### C-axis Drude plasma energy of FeNiPt2 (P4/mmm) as a function of pressure

The target is a c-axis Drude plasma energy of 5.66 eV for FeNiPt2 (P4/mmm), with a tolerance of 0.01 eV. The setting varied is pressure, and each point is calculated with PBE in VASP. Only 0, 1.5, 3 and 4.5 GPa can be used as settings for the runs.

The search begins at 0 GPa, with a result of 5.63 eV. Too low a value from the first run, made at the outermost setting, leaves one side to search. Running 3 GPa next yields 5.69 eV. A straight line through the two latest results crosses the target at roughly 1.5 GPa. With 1.5 GPa as the nearest available setting, the run gives 5.66 eV. The tolerance is met, and the search concludes.